The goal is a crystal with a volume per atom of 12.1 Å³, within 0.3 Å³, from among 13 crystals that contain zirconium. Each candidate is computed separately using PET-OMat-S in UPET.

The mean atomic mass of each candidate is already known and is listed below.

| candidate | structure | mean atomic mass (u) |
|---|---|---|
| Zr2AlN3 | I4/mmm | 41.9 |
| ZrCoSi4 | Amm2 | 43.7 |
| ZrHfN2 | C2/m | 74.4 |
| ZrTaSi2 | P2_1/m | 82.1 |
| ZrAu | CsCl type | 144.1 |
| BaY2Zr | P-6m2 | 101.6 |
| ZrHf2N2 | R3m | 95.2 |
| ZrCo6Si3Ge3 | P-6m2 | 57.5 |
| ZrFe6Ge6 | P6/mmm | 66.3 |
| ZrTi2 | P6/mmm | 62.3 |
| ZrAl4C4 | P-3m1 | 27.5 |
| Zr2Ru3MoSi3 | Amm2 | 74.0 |
| ZrInAuPd | P4mm | 127.4 |

The choice is guided by earlier results for crystals that contain zirconium. In these, a higher mean atomic mass mostly accompanies a larger volume per atom.

The first candidate is ZrHf2N2. Its volume per atom comes out as 14.2 Å³.

To bring the value down, a candidate with a lower mean atomic mass is taken: ZrTaSi2, at 82.1 u. The result is 16.4 Å³.

Contrary to the expected tendency, ZrTaSi2 lies further from the target than before. The mean atomic mass alone does not decide the outcome, and the search goes on. To bring the value down, a candidate with a lower mean atomic mass is taken: ZrCo6Si3Ge3, at 57.5 u. The result is 12.7 Å³.

This is too high, so a crystal with a lower mean atomic mass is next: ZrCoSi4, with 43.7 u. It gives 14.3 Å³.

ZrCoSi4 does not follow the expected trend, since its result lies further from the target. The mean atomic mass is not the only influence. The search is continued. Since the value is too high, the search moves to a lower mean atomic mass. ZrAl4C4, with 27.5 u, gives 11.9 Å³.

The target was 12.1 Å³. This crystal meets it within the tolerance, so the search stops here.